Target: a density of 5.260 g/cm³ for Tl2SnCl6 (Fm-3m), within 0.010 g/cm³. Setting varied: biaxial strain in the (001) plane. Method: PBEsol in the unnamed plane-wave code. The data set covers -3.6, -2.4, -1.2 and 0 % and no other settings.

First run: at −2.4 %, 5.228 g/cm³. The last value was too low. It is known that stretching a crystal usually lowers its density. The next run therefore uses −3.6 %, and the result is 5.298 g/cm³. The search ends without a match. The target, 5.260 g/cm³, falls between the results for −3.6 % and −2.4 %. These are neighbouring settings, but neither is close enough. −2.4 % comes closest, at 5.228 g/cm³. Linear interpolation puts the target near −2.9 %.